We search for the biaxial strain in the (0001) plane that brings the maximum zone-centre phonon frequency without LO shift of HfSe2 (CdI2 type) to 205 cm⁻¹. The tolerance is 1 cm⁻¹. All runs use LDA in SIESTA 5.4.2. We can run at -3, -1.5, 0, +1.5 and +3 %. No other settings are possible.

We start at 0 %. The result is 220 cm⁻¹.

Too high so far. To find the direction, we try +1.5 %. The result is 212 cm⁻¹.

By a linear estimate, the target lies at about +2.8 %. The next run is at +3 %, the nearest available setting. It yields 205 cm⁻¹.

The result lies within the tolerance. No further runs are needed.